Question: at which biaxial strain in the (001) plane does the minimum direct gap of Sn2SeS3 (P2_1/m) reach 0.649 eV, within 0.010 eV? Answered by calculations with LDA in CP2K. Geometries come from an earlier relaxation with PBE+D3(BJ). The calculations can be done at -2.25, -1.5, -0.75 and 0 % and at no other settings.

Initial setting 0 %. Result: 0.817 eV. The starting setting was the end of the available range, and its value was too high. The search can move in one direction only. Next: -0.75 %, giving 0.771 eV. Straight-line estimate: -2.74 %. Next run at the nearest available setting, -2.25 %. Result 0.590 eV. The last two runs, joined by a straight line, put the target near -1.76 %. At -1.5 %, the nearest setting, the result is 0.645 eV. The target was 0.649 eV, and this result is within tolerance. Done.